# LaFeO3 (R-3c): search over pressure for a target density

Using SevenNet-0 in SevenNet 0.13.0, I vary the pressure until the density of LaFeO3 (R-3c) is 6.53 g/cm³ to within 0.01 g/cm³. I can only run the calculations at 0, 2, 4 and 6 GPa.

First setting tried: 4 GPa. Result: 6.61 g/cm³. So far the result is too high. I know that pressure raises the density, so the next setting to try was 2 GPa. It gave 6.53 g/cm³. Close enough to 6.53 g/cm³. Search done.